# Selection by shear modulus from crystals that contain sodium

This entry searches 11 crystals that contain sodium for a shear modulus of 16.99 GPa within 2.00 GPa, calculating one candidate at a time by MACE-MPA-0 in MACE.

For each candidate, the table gives its mean nearest-neighbour distance from earlier calculations.

| candidate | structure | mean nearest-neighbour distance (Å) |
|---|---|---|
| NaLiAl2Se4 | C222_1 | 2.4717 |
| Na3CuI4 | P-43m | 2.8337 |
| NaTa2O6 | Fd-3m | 2.1399 |
| Na7AgB4O10 | P1 | 1.7406 |
| Na2AlGaSi4O12 | C2 | 1.7366 |
| Na2PtH4 | I4/mmm | 1.9059 |
| NaMnF3 | cubic perovskite | 2.2796 |
| NaCrWS4 | P2/m | 2.4684 |
| CsNaI2 | P-3m1 | 3.4921 |
| NaLaRu2O6 | P4/mmm | 2.1272 |
| Na10In2Se7S | Pm | 2.7510 |

Among crystals that contain sodium, a larger mean nearest-neighbour distance has mostly gone with a lower shear modulus in earlier results. I let this guide which candidate to try.

1. For Na2AlGaSi4O12, the first candidate, the result is 71.05 GPa.
2. That is too high, so I turn to a crystal with a larger mean nearest-neighbour distance: Na3CuI4, whose mean nearest-neighbour distance is 2.8337 Å. It gives 3.12 GPa.
3. A straight line through the last two results puts the target at a mean nearest-neighbour distance of about 2.6097 Å. Of the candidates left, NaLiAl2Se4 comes nearest with 2.4717 Å, and it gives 8.22 GPa.
4. From the last two results, a straight line points to a mean nearest-neighbour distance of about 1.8492 Å. I take Na2PtH4, whose mean nearest-neighbour distance of 1.9059 Å is the closest remaining, and get 18.30 GPa.

The search is complete after four runs, since this is the crystal sought.